The aim is to find the share of Ag replaced by Na that brings the Young's modulus of AgI (zinc blende) to 4.88 GPa with a tolerance of 0.40 GPa. Calculations are carried out at the PET-OMat-S level in UPET. No settings other than 0, 25, 75 and 100 % were included in the calculations.

The search begins at 25 %, where the value is 11.76 GPa.

This exceeds the target, and a single run does not indicate the direction of change, so a second run is performed at 100 %, giving 5.10 GPa.

The result agrees with 4.88 GPa to within the tolerance, so the search ends here, after two runs in total.